Using PBE in Quantum ESPRESSO, I calculate the effective electron mass of 14 crystals with the rock-salt structure one by one until one comes to 0.866 mₑ, within 0.020 mₑ. For each candidate, the minimum direct gap is known from earlier work, and I collect the values in the following table.

```
candidate  minimum direct gap (eV)
NaI                            3.6
NaF                            6.0
SrTe                           2.5
NaBr                           4.1
LiF                            8.9
CaSe                           3.0
LiI                            4.3
MgTe                           2.1
RbH                            2.9
ZnO                            2.0
KBr                            4.3
PbSe                           0.4
KH                             3.4
CsBr                           4.3
```

For crystals with the rock-salt structure, a larger minimum direct gap has mostly gone with a larger effective electron mass in earlier results, and this guides my choice.

For MgTe, the first candidate, I get an effective electron mass of 0.211 mₑ. The result is below the target. I therefore choose NaF, with a larger minimum direct gap of 6.0 eV, and get 0.565 mₑ. Since the value is too low, I move to LiF, whose minimum direct gap is larger at 8.9 eV. The result is 0.864 mₑ. This is the crystal I was after, which ends the search.